# Screening films that contain tungsten by surface energy

We searched 12 films that contain tungsten for a surface energy of 2.784 J/m² within 0.100 J/m², running LDA in SIESTA on one candidate at a time. Earlier calculations had given the mean nearest-neighbour distance for every candidate, as listed below.

| candidate | crystal structure | film | mean nearest-neighbour distance (Å) |
|---|---|---|---|
| Nb2WMo2(001) | C2/m | 8.2 Å | 2.61 |
| SrWO4(001) | I4_1/a | 5.9 Å | 1.90 |
| W2Mo(001) | Fmmm | 20.0 Å | 2.68 |
| SrW2O6(010) | C2/m | 13.2 Å | 1.93 |
| WN(10-10) | wurtzite | 10.1 Å | 1.98 |
| WP(100) | Pnma | 14.2 Å | 2.44 |
| WMo2(001) | Fmmm | 13.3 Å | 2.66 |
| TiWO4(100) | P-42_1m | 9.6 Å | 1.88 |
| TaW2(001) | Fmmm | 20.2 Å | 2.70 |
| WO2(100) | rutile | 12.3 Å | 1.93 |
| IrWO4(010) | Cmmm | 6.7 Å | 1.95 |
| HfWO4(100) | P4/nmm | 3.5 Å | 1.97 |

The choice was guided by earlier results for films that contain tungsten: a larger mean nearest-neighbour distance mostly went with a higher surface energy.

We started with TiWO4(100), which gave 1.406 J/m².

The result was below the target, so WP(100) came next, at a larger mean nearest-neighbour distance of 2.44 Å. It gave 2.782 J/m².

It met the target of 2.784 J/m², so no further crystals were examined.